Among 14 crystals of space group I-4, a crystal is sought whose maximum zone-centre phonon frequency without LO shift is 594.52 cm⁻¹ ± 20.00 cm⁻¹. Candidates are calculated one by one with MACE-MPA-0 in MACE 0.3.16. The mean atomic mass of each candidate, known beforehand, is given in the table.

| candidate | mean atomic mass (u) |
|---|---|
| CdAu2SiSe4 | 106 |
| ScHf2TaO8 | 59 |
| MgCu4O5 | 36 |
| GaInAu2S4 | 88 |
| Ga4InSb5 | 100 |
| MgAg2SiSe4 | 73 |
| CaCu2GeSe4 | 69 |
| CaCu2SnSe4 | 75 |
| Zn2GaPN4 | 36 |
| BaZrHfPbO6 | 71 |
| CaCu2PbSe4 | 86 |
| CdAgAuSiS4 | 72 |
| LiAgB2S4 | 33 |
| Be2SiSnP4 | 36 |

In earlier results for crystals of space group I-4, the maximum zone-centre phonon frequency without LO shift mostly falls as the mean atomic mass rises: a higher mean atomic mass goes with a lower maximum zone-centre phonon frequency without LO shift. The candidates are chosen accordingly.

Starting with MgCu4O5, the calculated maximum zone-centre phonon frequency without LO shift is 451.07 cm⁻¹.

The value is below the target, which calls for a lower mean atomic mass. LiAgB2S4, at 33 u, gives 600.68 cm⁻¹.

With this result the crystal matches the target of 594.52 cm⁻¹ within the tolerance, and the search stops.